To find which of 16 crystals of the WC type reaches a mean nearest-neighbour distance of 2.516 Å within 0.040 Å, the mean nearest-neighbour distance is calculated for one candidate after another with PBE in Quantum ESPRESSO 7.5.

The table below lists the mean atomic mass already known for each candidate.

| candidate | mean atomic mass (u) |
|---|---|
| TiAl | 37.4 |
| RuMo | 98.5 |
| ZrS | 61.6 |
| TaP | 106.0 |
| GaN | 41.9 |
| TiAg | 77.9 |
| ScN | 29.5 |
| TiIn | 81.3 |
| SiC | 20.0 |
| CoPd | 82.7 |
| BN | 12.4 |
| InN | 64.4 |
| WP | 107.4 |
| ZnCd | 88.9 |
| TaCu | 122.2 |
| TiCo | 53.4 |

The choice follows a trend seen in earlier results for crystals of the WC type: where the mean atomic mass is higher, the mean nearest-neighbour distance is mostly larger.

Starting with TiAg gives a mean nearest-neighbour distance of 2.856 Å. Too high. The next choice is GaN, whose mean atomic mass is lower at 41.9 u. It yields 2.182 Å. Linear estimate: mean atomic mass about 59.7 u. Nearest remaining candidate: ZrS, at 61.6 u. Result: 2.641 Å. A linear estimate from the last two results gives a mean atomic mass of about 56.2 u. The closest remaining candidate is TiCo (53.4 u), which yields 2.519 Å. This is the crystal that was looked for, after four runs.